## Biaxial strain in the (001) plane as a control on the mean nearest-neighbour distance of TiAs (rock salt)

This search looks for the biaxial strain in the (001) plane that brings the mean nearest-neighbour distance of TiAs (rock salt) to 2.5464 Å within 0.0080 Å. All runs use WC in Quantum ESPRESSO 7.5. Runs are possible at -4.5, -3, -1.5 and 0 % only, so the answer has to be one of these settings.

The search begins at -4.5 %, with a result of 2.4456 Å. So far the result is too low, and because stretching a crystal usually moves its atoms apart, the search moves to -3 %. There the calculation gives 2.4840 Å. A straight line through the last two runs reaches the target at about -0.6 %. The nearest available setting is 0 %, which gives 2.5608 Å. Between -3 % and 0 % the value crosses the target. The next run, at -1.5 %, gives 2.5224 Å. The search ends without a match. Settings -1.5 % and 0 % are neighbours and their results bracket 2.5464 Å, yet both fall outside the tolerance. Of the two, 0 % comes closest at 2.5608 Å. Linear interpolation puts the target at about -0.6 %.